# Matching a desired band gap across crystals that contain phosphorus

Calculations with FLEUR at the LDA level are applied to 13 crystals that contain phosphorus, one at a time, to find a crystal whose band gap is 1.53 eV within 0.05 eV. The crystal structures used here had previously been relaxed with PBEsol.

Listed below is the known mean atomic mass of each candidate crystal.

| candidate | mean atomic mass (u) |
|---|---|
| GaIn3P4 (P-4m2) | 67.26 |
| GaIn3P4 (P-43m) | 67.26 |
| BaLiP (P6_3/mmc) | 58.41 |
| Al6Sb3As2P (P3m1) | 59.00 |
| Al2GaSbP2 (P3m1) | 51.23 |
| HfCu2P2 (P-3m1) | 73.51 |
| AlIn2P3 (I-4m2) | 58.26 |
| ZrCoP (half-Heusler) | 60.38 |
| CsNa2P (Heusler) | 52.47 |
| Ca3PCl3 (Pm-3m) | 36.79 |
| AlBiAsP (P3m1) | 85.46 |
| AlSb2AsP2 (P3m1) | 67.90 |
| GaIn2AsP2 (P3m1) | 72.71 |

Among crystals that contain phosphorus, earlier results indicate that a higher mean atomic mass mostly goes together with a smaller band gap, which served as a guide in selecting the next candidate.

The search starts with Al2GaSbP2, for which the calculation gives 0.16 eV.

The value lies below the target, which points to a candidate whose mean atomic mass is lower. For Ca3PCl3, with 36.79 u, the result is 1.55 eV.

The crystal thus satisfies the requirement, and the search concluded after two runs.